# Which strain along [110] under uniaxial stress gives MnNi6Pt (P4/mmm) the wanted density

Runs with PBEsol in VASP determine at which strain along [110] under uniaxial stress the density of MnNi6Pt (P4/mmm) equals 11.169 g/cm³, within 0.007 g/cm³. The available runs cover -1, 0, +1 and +2 % and no other settings.

The search begins at 0 %, with a result of 11.123 g/cm³.

Because stretching a crystal usually lowers its density, a result that is too low points to −1 % as the next setting. That run gives 11.171 g/cm³.

This value falls within the tolerance, and the search concludes.

Interpolating between the runs puts exactly 11.169 g/cm³ at about −0.96 %.